The aim is to find the pressure at which the lattice parameter a of ZnH6C2 (P2_1/c) comes to 3.719 Å, within 0.010 Å, using HSE06+D3 calculations in VASP. The accessible settings are limited to 1, 2, 3 and 4 GPa, and no intermediate values can be run.

A first run at 3 GPa yields 3.652 Å. So far the result is too low, and pressure usually shortens the lattice parameters. This points to 2 GPa as the next setting, which yields 3.725 Å. That result lies within the tolerance, so the search stops here after two runs. By interpolation, the setting for exactly 3.719 Å is about 2.08 GPa.